**Hunting through crystals of three elements for a target density**

I had 8 crystals of three elements and wanted one with a density of 4.8 g/cm³, give or take 0.1 g/cm³. Using PBE in the unnamed code, I calculated the density for one candidate after another.

I started from the known mean atomic mass of each candidate:

```
candidate  structure  mean atomic mass (u)
Zr6NiTe2       P-62m                    96
KBiO2           R-3m                    70
Ga2AsP            Cm                    61
GaIn4Bi5         R3m                   157
ZnGeSb2          R3m                    95
Mg4CuO5         R-3m                    24
CsRbBr2       P4/mmm                    95
MgHgS2            Cm                    72
```

Among crystals of three elements, earlier results suggest that a higher mean atomic mass mostly goes with a higher density. That gave me a way to choose.

1. I began with Mg4CuO5 and got 4.1 g/cm³.
2. The result is below the target, so I picked Ga2AsP, whose mean atomic mass is higher at 61 u. It gives 4.6 g/cm³.
3. The linear estimate from the last two results is a mean atomic mass of about 76 u. MgHgS2, with 72 u, is nearest among those left and gives 4.8 g/cm³.

With this, the search is over: this crystal is the one I was after.